Target: a density of 8.811 g/cm³, with a tolerance of 0.200 g/cm³, from a pool of 12 crystals of three elements. We calculate candidates one by one with PBEsol in VASP. Listed below is the known mean atomic mass for each of the candidates.

```
candidate  structure  mean atomic mass (u)
ZrPt7Si8          Pm                 105.1
GaFe2Co3      P4/mmm                  59.7
HfNi4P2     P4_2/mnm                  67.9
MgSnSe3          R-3                  76.0
WMoO5           Cmcm                  51.4
HgPb2Se3        Immm                 142.0
CoNi2Sn6      I4/mmm                  98.7
SiGe5N8        F-43m                  35.9
Ga6As5N         P3m1                  67.2
ZrSiSe        P4/nmm                  66.1
Rb2MgF4       I4/mmm                  38.7
FeCo2Si6       P-3m1                  38.0
```

In earlier results for crystals of three elements, the density was mostly higher where the mean atomic mass was higher. This tells us which candidate to try next.

1. For HfNi4P2, the first candidate, the density is 9.578 g/cm³.
2. That is too high, so the next pick has a lower mean atomic mass: GaFe2Co3, at 59.7 u. It gives 8.893 g/cm³.

The search stops with this crystal, since it is the one we were looking for.